Target: a density of 8.559 g/cm³ for ZrSnPb2O6 (Pmm2), with a tolerance of 0.010 g/cm³. We vary the biaxial strain in the (001) plane and calculate each case with HSE06 in the unnamed code. Only -1, 0, +1 and +2 % are possible settings for a run here.

Starting from 0 %, we obtain 8.459 g/cm³.

The value so far is too low. Since stretching a crystal usually lowers its density, the next setting to try is -1 %, and it gives 8.559 g/cm³. This is close enough to 8.559 g/cm³, within the tolerance. The search ends after two runs.